The question is which biaxial strain in the (010) plane brings the strain normal to the plane of Sr3ZrSn2O9 (Cmmm) to −1.4 %, within 0.1 %. Calculations with PBEsol in VASP answer it. Runs are possible only at -2, -1, +1 and +2 %.

At +1 %, the first result is −0.7 %. The value so far is too high. It is known that a crystal that is stretched in a plane usually gets thinner across it. This points to +2 %. The run there gave −1.4 %. This is within the tolerance. The search ends.